Finding the biaxial strain in the (0001) plane that sets the density of TaWTe4 (P-6m2)

For TaWTe4 (P-6m2) we seek the biaxial strain in the (0001) plane that brings its density to 9.372 g/cm³, allowing a tolerance of 0.040 g/cm³. The calculations are run with rev-vdW-DF2 in VASP 6.6.1. Only the settings -1.5, 0, +1.5 and +3 % can be computed. Intermediate values are not available.

Starting at +1.5 %, the result is 9.062 g/cm³. Our value is too low at this stage. Since stretching a crystal usually lowers its density, the next setting to try is −1.5 %, and it gives 9.456 g/cm³. Since the target falls between the values found at −1.5 % and +1.5 %, we try 0 %, which sits between them, and obtain 9.249 g/cm³. The neighbouring settings −1.5 % and 0 % give results on either side of the target of 9.372 g/cm³, and neither is within the tolerance. Of the two, −1.5 % comes closer, with 9.456 g/cm³. If the result varied linearly between them, the target would be reached at about −0.9 %.